# On the choice of biaxial strain in the (0001) plane that gives W4Se7S (P3m1) a desired band gap

For W4Se7S (P3m1), the aim is to find the biaxial strain in the (0001) plane at which the band gap comes to 0.56 eV within 0.04 eV. Calculations with PBE+D3(BJ), carried out in GPAW 26.7.0, settle the matter. The search is confined to the settings -2.4, -1.2, 0, +1.2 and +2.4 %, since these are the only ones at which a run can be made.

Starting at -1.2 %, one obtains 0.75 eV. The result exceeds the target. With only one run it is not yet known which way the setting should change, so a second run follows at +1.2 %, and it yields 0.65 eV. Taking the last two results as lying on a straight line gives an estimate of about +3.4 % for the target. The closest setting available is +2.4 %, where the calculation gives 0.44 eV. No available setting gives a result within the tolerance. The target 0.56 eV falls between the results for the neighbouring settings +1.2 % and +2.4 %, yet both remain too far from it. Of these, +1.2 % comes closest, at 0.65 eV. Interpolating linearly between them, the target would be reached near +1.7 %.